## Selecting from crystals of space group R-3m on the basis of minimum direct gap

The aim is to identify, from 13 crystals of space group R-3m, a crystal whose minimum direct gap equals 3.60 eV with a tolerance of 0.20 eV. Candidates are calculated one after another with LDA in SIESTA.

The table below lists the previously known mean atomic mass of each candidate.

\begin{tabular}{lr}
\hline
candidate & mean atomic mass (u) \\
\hline
MgPbSe2 & 97.4 \\
K2BrCl & 48.4 \\
Pb3P2O8 & 62.4 \\
AgBiO2 & 87.2 \\
LiAgCl2 & 46.4 \\
RbBiS2 & 89.6 \\
NaNbN2 & 36.0 \\
Ca3P2O8 & 23.9 \\
GaInN2 & 53.1 \\
SrCN2 & 31.9 \\
InAgO2 & 63.7 \\
HfBrN & 90.8 \\
Bi2TeSe2 & 140.7 \\
\hline
\end{tabular}

Earlier results for crystals of space group R-3m indicate that those with a higher mean atomic mass mostly have a smaller minimum direct gap, and this trend guides the choice of candidates.

The first candidate, Ca3P2O8, gives a minimum direct gap of 5.55 eV.

With the value too high, a higher mean atomic mass is sought, and Pb3P2O8 (62.4 u) is selected. It returns 3.55 eV.

The target is reproduced within the tolerance, and this crystal is accordingly selected.